You vary the biaxial strain in the (10-10) plane for MgTe (wurtzite) until its minimum direct gap comes to 2.06 eV within 0.03 eV. The calculations run in GPAW with PBE. A separate PBEsol relaxation fixed the crystal structures before this step. For this task, you pick your runs from 0, +1.5, +3 and +4.5 % and from nothing else.

The first run, at +4.5 %, gives 1.84 eV. Since the first run sits at an end of the available range and falls short of the target, the search continues on the one side that is left. The next run uses +1.5 % and gives 2.23 eV. A straight line through the two latest points meets the target at roughly +2.8 %. At +3 %, the nearest setting, the result is 2.04 eV. With this result the search is complete.